Using VASP with LAK, we search for the biaxial strain in its plane at which the film height of WS2 (single layer) comes to 3.436 Å within 0.005 Å. The calculations are limited to a fixed set of settings, namely 0, +1, +2 and +3 %.

A first calculation at 0 % yields 3.475 Å. With the first run already at an end of the range and its value too high, there was just one direction left to go. Moving that way to +1 % gave 3.434 Å. The result falls within the tolerance, which completes the search in two runs. By interpolation between the runs, 3.436 Å itself corresponds to about +0.95 %.